Which of 12 crystals that contain lanthanum has a formation energy of -0.54 eV/atom, within 0.10 eV/atom? The formation energy is calculated for one candidate at a time, with revTPSS in VASP. The candidates and their known mean atomic mass are as follows.

| candidate | mean atomic mass (u) |
|---|---|
| LaSn3 (Cu3Au type) | 124 |
| LaAl2BiO6 (I-42m) | 50 |
| LaIr5 (P6/mmm) | 183 |
| LaZn3Si2 (P6/mmm) | 65 |
| LaLuO3 (P3m1) | 72 |
| LaRu3Si2 (P6/mmm) | 83 |
| KLaTi2O6 (P4/mmm) | 37 |
| LaAl2BiO6 (P-3m1) | 50 |
| LaYN2 (P4/mmm) | 64 |
| LaPd5 (P6/mmm) | 112 |
| LaScB2S6 (R-3) | 40 |
| LaIr3Si2 (P6/mmm) | 129 |

Since earlier results for crystals that contain lanthanum show that a higher mean atomic mass mostly comes with a higher formation energy, the candidates are chosen with this in mind. We begin with LaYN2, which gives -1.50 eV/atom. Too low. We move to a higher mean atomic mass and take LaPd5, whose mean atomic mass is 112 u. The result is -0.51 eV/atom. Since this is within the tolerance, this crystal is the one that was looked for.